**Finding the biaxial strain in the (11-20) plane that gives GeSn2Te3 (P-3m1) the mean nearest-neighbour distance I want**

The aim is to locate the biaxial strain in the (11-20) plane for which the mean nearest-neighbour distance of GeSn2Te3 (P-3m1) comes to 3.0383 Å within 0.0040 Å, using PET-MAD-S 1.6 in UPET. Runs are only possible at -2, -1, 0, +1 and +2 %, so the answer has to come from one of those settings.

Starting at 0 %, the calculation yields 3.1007 Å.

At this point the result is too high. We know that stretching a crystal usually moves its atoms apart, so the search moves to −2 %, and that run gives 3.0383 Å.

With 3.0383 Å at −2 %, the target of 3.0383 Å is reached within tolerance, which took two runs.